SrTe (rock salt): finding the biaxial strain in the (111) plane that gives the wanted electronic permittivity

I wanted the biaxial strain in the (111) plane at which SrTe (rock salt) has an electronic permittivity of 6.29, to within 0.01. To find it, I ran PBEsol in VASP. I have -3.6, -2.4, -1.2 and 0 % to choose from when setting up runs, and nothing in between.

I began with -2.4 % and got 6.37.

Since the result is too high and I could not yet tell which way to move, I tried -1.2 %: 6.29.

That is within the tolerance, so the search ends here.